At which pressure does the band gap of MgSiO3 (Cm) reach 2.638 eV, within 0.030 eV? Calculations with r2SCAN in VASP 6.6.1 answer this. Only the settings 0, 2.5, 5 and 10 GPa are available for runs.

At 10 GPa, the first calculation gives 2.784 eV.

The first run used an end of the available range and gave a value above the target. Only settings on one side remain, so 5 GPa is run next. It gives 2.654 eV.

With this result inside the tolerance, the search for 2.638 eV is complete.